Using PET-OMAD-S in UPET 0.3.1, I searched for the pressure at which the mean nearest-neighbour distance of Co3NiSi8 (R-3m) equals 2.242 Å, within a tolerance of 0.003 Å. The calculations can only be carried out at 0, 5, 10 and 20 GPa, so the answer is limited to these settings.

The calculation at 0 GPa, the first of the series, gave 2.282 Å. It is known that pressure usually brings the atoms closer together. As the value was too high, the next run used 10 GPa, and the result was 2.243 Å. With this result the target is met within the tolerance, after two runs.